# Target lattice parameter a for ZnAl2SiO6 (P-3m1): search over pressure

This search targets a lattice parameter a of 2.8944 Å, within 0.0009 Å, for ZnAl2SiO6 (P-3m1), varying the pressure. All runs use PBE+D3(BJ) in VASP 6.6.1. Calculations are available only at the following settings: 0, 1.5, 3 and 4.5 GPa.

At 0 GPa, the first run yields 2.9119 Å.

It is known that pressure usually shortens the lattice parameters. As the value was too high, the search moved to 1.5 GPa, and the result was 2.9057 Å.

From a straight line through the two latest runs, the target lies at about 4.2 GPa. The nearest setting available is 4.5 GPa. It gives 2.8939 Å.

This lies within the tolerance of the target value, and the search ends here.